Which of 12 crystals that contain magnesium has a band gap of 2.60 eV, within 0.10 eV? To find out, the band gap is calculated with HSE06+D3 in VASP 6.6.1 for one candidate at a time.

For every candidate the volume per atom is already known from earlier calculations. The table below collects these values.

\begin{tabular}{lrr}
\hline
candidate & structure & volume per atom (Å³) \\
\hline
MgSe & rock salt & 19.925 \\
MgPSe3 & R-3 & 24.202 \\
MgGa2Se4 & R-3m & 24.258 \\
Mg2Ga2Te2S3 & P-3m1 & 23.883 \\
MgAsSe3 & R-3 & 25.279 \\
MgCl2 & R-3m & 22.872 \\
Mg2Sc2Te2S3 & P-3m1 & 26.088 \\
Mg2AsPSe6 & R3 & 24.785 \\
Mg2Al2Se5 & P-3m1 & 23.155 \\
Mg2In2Te2S3 & P-3m1 & 26.120 \\
MgAl2Se4 & R-3m & 24.065 \\
MgH6C2 & P2\_1/c & 8.302 \\
\hline
\end{tabular}

Among crystals that contain magnesium, a larger volume per atom has mostly gone together with a smaller band gap in earlier results, and the search makes use of this.

For Mg2Sc2Te2S3, the first candidate, the calculation gives 2.43 eV.

Below the target as it is, this result calls for a crystal with a smaller volume per atom. The choice falls on MgAsSe3, with 25.279 Å³, which gives 2.49 eV.

Being too low, the value points to a smaller volume per atom. Accordingly, MgGa2Se4 (24.258 Å³) is calculated next, giving 1.32 eV.

The step to MgGa2Se4 did not bring the value closer to the target, despite the rule of thumb. Evidently the volume per atom is not the only factor, and the search proceeds. With the last value too low, MgSe is taken next, as its volume per atom (19.925 Å³) is smaller. The calculation yields 2.68 eV.

Since this falls within the tolerance, the search is complete and this crystal is the answer.